The question is this. At which share of S replaced by Se does the volume per atom of EuS (rock salt) reach 25.7 Å³, within 0.2 Å³? Calculations with PBEsol in VASP 6.6.1 will answer it. Runs are possible at 0, 25, 50, 75 and 100 %, and at no other setting.

The search starts at 100 %, which gives 26.5 Å³. The value from the first run is too high. That run used the outermost setting, so nothing lies further in that direction. We therefore turn to 75 %, and obtain 25.7 Å³. The target of 25.7 Å³ is thus met. The search required two runs.